The question is which biaxial strain in the (0001) plane gives SiGe3Sn2 (P3m1) a strain normal to the plane of -0.532 %, with a tolerance of 0.050 %. Runs with PBEsol in GPAW 26.7.0 settle it. The calculations cover only the settings -1.5, -0.75, +0.75 and +1.5 %.

The search opens with a run at +0.75 %. It yields -0.252 %. So far the value is too high. Given that a crystal that is stretched in a plane usually gets thinner across it, the search turns to +1.5 %, where the calculation yields -0.498 %. This meets the target -0.532 % within the tolerance and ends the search after two runs.